**Target elastic constant C11 within crystals that contain lithium**

The task is to find, among 13 crystals that contain lithium, one whose elastic constant C11 is 54.25 GPa within 8.00 GPa. Calculations use SevenNet-0 in SevenNet, one crystal at a time.

Earlier calculations give the following mean nearest-neighbour distance for the candidates.

```
candidate,structure,mean nearest-neighbour distance (Å)
Li2TaPO6,R3,1.80
LiMgBi,half-Heusler,2.86
LiPbBO4,I-4,1.65
KLiNb2Se4,P-3m1,2.72
Li7HfO6,R3,1.96
Li6GaIn5,P3m1,2.90
LiBiO3,R-3c,1.97
Li2NbAsO6,R3,1.93
Li2NbVO6,R-3,1.93
KLiNb2O6,R3,2.00
Li2TaNbSe6,R3,2.52
LiScF4,R-3m,2.12
Li3As,Fm-3m,2.65
```

Earlier results show a pattern for crystals that contain lithium. Those with a larger mean nearest-neighbour distance mostly have a lower elastic constant C11, which guides the next pick.

For Li7HfO6, the first candidate, the result is 125.16 GPa.

The result exceeds the target, so the search moves to a larger mean nearest-neighbour distance: Li2TaNbSe6 (2.52 Å) yields 57.11 GPa.

This is the crystal that was sought, and the search ends.